A hunt through crystals that contain tellurium for a given minimum direct gap

Which of 10 crystals that contain tellurium has a minimum direct gap of 1.86 eV, within 0.06 eV? We calculate the minimum direct gap for one candidate at a time, with r2SCAN+D3(BJ) in VASP 6.6.1. These calculations start from structures that were already relaxed with PBE+D3(BJ). For each candidate, the table shows its known mean atomic mass.

| candidate | structure | mean atomic mass (u) |
|---|---|---|
| P2Te3 | Pnma | 89 |
| ZnBeTeSe | Pmm2 | 70 |
| InBiTeSe2 | R3m | 122 |
| Bi2Te3 | R-3m | 160 |
| GaInTe2 | R3m | 110 |
| Sb6Te6Se2S | Cm | 112 |
| Al2TeSe | R3m | 65 |
| In4TeSeS2 | P3m1 | 91 |
| Al2Ga5InTe8 | P3m1 | 96 |
| BiSbTe3 | P2/m | 143 |

Earlier results for crystals that contain tellurium show a pattern. Those with a higher mean atomic mass mostly have a smaller minimum direct gap. This guides the choice of the next candidate. The first candidate is InBiTeSe2. Its minimum direct gap comes out at 1.25 eV. That falls short. Next is In4TeSeS2, whose mean atomic mass is lower at 91 u. The calculation yields 0.53 eV. The rule of thumb fails for In4TeSeS2. Its result lies further off. Clearly the mean atomic mass is not the only factor, so the search goes on. To bring the value up, we need a lower mean atomic mass. Al2TeSe has 65 u and gives 1.81 eV. This crystal is the one that was sought, and the search stops.